We wish to determine the biaxial strain in the (001) plane that brings the mean nearest-neighbour distance of LaB3O6 (C2/c) to 1.4782 Å, to within 0.0004 Å. The calculations are made in VASP with PBEsol. In the present case, a calculation can be run at -1.2, 0, +1.2 and +2.4 % only.

The first run, at 0 %, gives 1.4817 Å. The value so far is too high. We know that stretching a crystal usually moves its atoms apart, so the next setting to try is -1.2 %. It gives 1.4784 Å. Since this value is close enough to the target of 1.4782 Å, the search is complete. It took two runs.